The question for Si3SnO8 (C2/m) is at which pressure its minimum direct gap reaches 3.594 eV, within 0.020 eV. We are answering it with PBEsol calculations in GPAW. We can carry out the calculations at 0, 3, 6 and 9 GPa, and at no other settings.

We started at 0 GPa and got 3.341 eV.

A value that is too low from the very end of the range narrows things down to one side. Our next run therefore used 6 GPa, and it returned 3.606 eV.

That is within the tolerance, so the search ends here after two runs.

By interpolation between the runs, exactly 3.594 eV lies at about 5.73 GPa.